This section searches 16 crystals that contain aluminium for one with an effective electron mass of 0.398 mₑ within 0.010 mₑ. Each candidate's effective electron mass is calculated in turn with r2SCAN, using GPAW 26.7.0. Prior to these calculations, all structures had been relaxed using PBE. The band gap of each candidate is known from earlier calculations and is listed below.

| candidate | band gap (eV) |
|---|---|
| AlGa4P5 (I-4) | 1.966 |
| Al4AsP3 (P-43m) | 1.640 |
| AlGaInN3 (Cc) | 2.017 |
| AlGaSbAs (Cm) | 0.758 |
| AlGa5N6 (Cm) | 2.615 |
| AlGa2InO6 (R3) | 3.063 |
| Al2GaBAs4 (Pm) | 0.701 |
| AlIn2N3 (P-3m1) | 1.383 |
| YAl2InO6 (R3) | 3.903 |
| Al2GaSbAs2 (I-4m2) | 1.222 |
| AlInO3 (R32) | 2.962 |
| Al2GaSb2As (P3m1) | 0.467 |
| Al3Sb2As (P3m1) | 0.756 |
| LiAlO2 (P4_12_12) | 5.319 |
| AlGa7As8 (Cm) | 0.762 |
| SrMgTaAlO6 (F-43m) | 2.751 |

Earlier results for crystals that contain aluminium show that those with a larger band gap mostly have a larger effective electron mass, and this guides the choice of candidates.

A first calculation, for AlGa2InO6, returns 0.255 mₑ. Since the result is below the target, YAl2InO6 is chosen next for its larger band gap of 3.903 eV. Its result is 0.390 mₑ. This is the crystal that was sought, and the search ends here.